Among 12 crystals that contain aluminium, which one has an effective electron mass of 0.109 mₑ, within 0.010 mₑ? We calculate the effective electron mass one candidate at a time with r2SCAN in GPAW. All crystal structures had been relaxed with PBEsol before these calculations were run. Here is the band gap for each candidate, taken from earlier calculations:

| candidate | structure | band gap (eV) |
|---|---|---|
| Al4Ga2SbAs5 | P3m1 | 0.316 |
| Al3In2BN6 | P1 | 2.731 |
| LuAlGa2O6 | R3 | 3.876 |
| LiAlTe2 | I-42d | 2.714 |
| Al3SbAs2 | Imm2 | 1.378 |
| LuAlO3 | P6_3/mmc | 4.220 |
| AlGa2Sb3 | I-4m2 | 0.839 |
| Al4AsP3 | P-4m2 | 1.727 |
| Y2Al3GaIn2O12 | R3 | 3.912 |
| Al2Ga4As5P | Cm | 1.467 |
| AlGaIn2Sb4 | I-42m | 0.594 |
| AlGa2InO6 | R3 | 3.348 |

We lean on earlier results for crystals that contain aluminium here, which show that those with a larger band gap mostly also have a larger effective electron mass.

We start with LuAlGa2O6, and its effective electron mass comes out as 0.344 mₑ.

The value lies above the target. A crystal with a smaller band gap should help, so Al3SbAs2 (1.378 eV) is next, giving 0.330 mₑ.

The result is too high, so a crystal with a smaller band gap comes next: Al4Ga2SbAs5, with a band gap of 0.316 eV. It gives 0.106 mₑ.

This is the one we wanted, and the search ends after three runs.